We searched among 9 crystals of space group I4mm for one with a maximum zone-centre phonon frequency without LO shift of 521.20 cm⁻¹, within 10.00 cm⁻¹, calculating the maximum zone-centre phonon frequency without LO shift of one candidate at a time with PBEsol in VASP 6.6.1. Each candidate's bulk modulus had been calculated earlier. The values were as follows.

\begin{tabular}{lr}
\hline
candidate & bulk modulus (GPa) \\
\hline
Hf2NbC2N & 285.6 \\
TiTaWC3 & 331.4 \\
YCdPt & 102.2 \\
NaIrSi3 & 104.3 \\
VSiGe & 164.4 \\
ZrTiMoN3 & 281.9 \\
BaLaAlO4 & 147.3 \\
Nb2V2Si4As3P & 168.0 \\
CaIrSi3 & 119.7 \\
\hline
\end{tabular}

For crystals of space group I4mm, earlier results indicated that a higher bulk modulus mostly went with a higher maximum zone-centre phonon frequency without LO shift. We used this to choose among the candidates.

We began with CaIrSi3 and obtained 390.81 cm⁻¹.

The last value fell short of the target, so Nb2V2Si4As3P, with its higher bulk modulus of 168.0 GPa, was calculated next, giving 523.60 cm⁻¹.

This crystal met the target within the tolerance, and the search ended after two runs.